Goal of this workflow: a volume per atom of 10.33 Å³ (within 0.01 Å³) for NiWO4 (P2/c), reached by adjusting the biaxial strain in the (100) plane. Each run is a PBEsol calculation in VASP. Only the following settings are available for runs: -3, -2, -1 and 0 %.

To begin, we calculate at 0 %. The result is 10.43 Å³.

The result so far is too high. Since stretching a crystal usually gives it more volume, the next run moves to -1 %, which gives 10.33 Å³. That is close enough to 10.33 Å³, and the search ends after two runs.